The biaxial strain in the (11-20) plane that gives SiGe2Pb (R3m) a chosen volume per atom

For SiGe2Pb (R3m), the volume per atom depends on biaxial strain in the (11-20) plane. The aim is a value of 26.5 Å³, within 0.1 Å³. The calculations are done with PBE in GPAW. The settings at which a calculation may be performed are restricted to -3, -2, -1 and 0 %.

The first run is at 0 %. It gives 27.2 Å³.

So far the result was too high. It is known that stretching a crystal usually gives it more volume. That pointed to -2 % as the next setting. The run gave 26.5 Å³. This result is within the tolerance. In total the search used two runs.